We determine the biaxial strain in the (001) plane at which the mean nearest-neighbour distance of In3BiAsP (Pm) reaches 2.665 Å, within 0.002 Å, using PBE calculations in VASP. Calculations are available only at -1.6, -0.8, 0, +0.8 and +1.6 %.

The first run, at +1.6 %, gives 2.699 Å. It is known that stretching a crystal usually moves its atoms apart. As the result was too high, the search moved to 0 % and obtained 2.681 Å. The linear estimate from the last two runs places the target near −1.42 %. We run at −1.6 %, the closest available setting, and obtain 2.664 Å. This value falls within the tolerance, and no further runs are needed.